Adjusting share of W replaced by Ti to set the lattice parameter c of WN (wurtzite)

Target: lattice parameter c of WN (wurtzite) equal to 6.0946 Å, tolerance 0.0200 Å. Variable: share of W replaced by Ti. Method: PBEsol. Program: VASP. Runs are available only at the following settings: 0, 5.56, 12.5 and 25 %.

The initial calculation at 12.5 % yields 6.2518 Å.

Since the value exceeds the target and a single point gives no slope, a run at 25 % follows. Result: 6.1014 Å. This meets the target: at 25 % the value is 6.1014 Å. The search used two runs.